I wanted to find the biaxial strain in the (11-20) plane at which GeSn4C3 (P3m1) has a density of 6.38 g/cm³ (tolerance 0.01 g/cm³), so I ran VASP with rev-vdW-DF2 at several settings. Runs are possible only at -3.6, -2.4, -1.2 and 0 %.

I began with −2.4 %, which gave 6.54 g/cm³. The last result was too high, and since stretching a crystal usually lowers its density, −1.2 % was the sensible next setting. That run gave 6.46 g/cm³. Following a straight line through the last two results, I expected the target near 0.0 %. So I tried 0 %, the nearest setting, and got 6.37 g/cm³. This meets the target of 6.38 g/cm³ within the tolerance, and I ended the search after three runs.